Which of 9 films with (10-10) faces has an ionisation energy of 6.6 eV, within 0.1 eV? The ionisation energy is calculated for one candidate at a time with r2SCAN in the unnamed code. Listed below is the band gap for each candidate, as found in earlier calculations.

| candidate | crystal structure | film | band gap (eV) |
|---|---|---|---|
| Zn3Cd3TeSe3S2(10-10) | P31m | 18.9 Å | 1.8 |
| AcN(10-10) | wurtzite | 11.0 Å | 0.3 |
| CdTe(10-10) | wurtzite | 8.1 Å | 1.8 |
| Mg2Zn3CdO6(10-10) | P31m | 14.9 Å | 1.9 |
| LiAgCl2(10-10) | R-3m | 7.5 Å | 2.8 |
| In6SbAs3P2(10-10) | P31m | 19.3 Å | 0.9 |
| GaIn5N6(10-10) | P31m | 5.2 Å | 0.5 |
| SiO2(10-10) | P3_121 | 5.7 Å | 4.1 |
| Al5GaN6(10-10) | P31m | 14.1 Å | 3.5 |

Earlier results for films with (10-10) faces show that those with a larger band gap mostly also have a higher ionisation energy. This guides the choice of candidates. First comes Mg2Zn3CdO6(10-10), whose ionisation energy comes out as 5.9 eV. Since the result is too low, the next candidate has a larger band gap. LiAgCl2(10-10), with 2.8 eV, gives 6.6 eV. This is the crystal that was looked for, and the search ends here.